For Sc2TiPbO6 (R32), the pressure is to be found at which the band gap equals 1.384 eV within 0.010 eV. Runs are made with rVV10 in Quantum ESPRESSO 7.5. Runs are limited to the following settings: 0, 3, 6 and 9 GPa.

At 0 GPa, a value of 1.413 eV is obtained. At the outermost setting used in the first run, the value came out too high, which leaves only the settings on one side. Of these, 6 GPa is taken next and gives 1.322 eV. The last two runs, joined by a straight line, put the target at roughly 1.9 GPa. The run is made at 3 GPa, the nearest available setting, and gives 1.363 eV. A setting that meets the tolerance is not found. The target, 1.384 eV, is bracketed by the results for the neighbouring settings 0 GPa and 3 GPa. The closer of these is 3 GPa, which gives 1.363 eV. An estimate of about 1.7 GPa for the setting that would reach the target is obtained by linear interpolation.

A complete record of the runs, arranged in the order of execution, is given in the table below.

| pressure (GPa) | band gap (eV) |
|---|---|
| 0 | 1.413 |
| 6 | 1.322 |
| 3 | 1.363 |